Target: a band gap of 1.100 eV ± 0.005 eV for Li3N (P6/mmm), by adjusting the strain along [0001] under uniaxial stress. Calculations: PBEsol, Quantum ESPRESSO. Runs are restricted to -1, -0.5, 0, +0.5 and +1 %, and no other settings can be requested.

The search begins at +0.5 %, with a result of 1.059 eV. Too low, but one run alone gives no direction. A second run at 0 % gives 1.084 eV.

The last two runs, joined by a straight line, point to about -0.32 %. The closest setting we can use is -0.5 %, giving 1.111 eV. The closest result is 1.111 eV for -0.5 %, which is still outside the tolerance. Its neighbour setting gives a result on the other side of 1.100 eV, so the target lies between -0.5 % and 0 %. A straight line through both results crosses the target at about -0.30 %.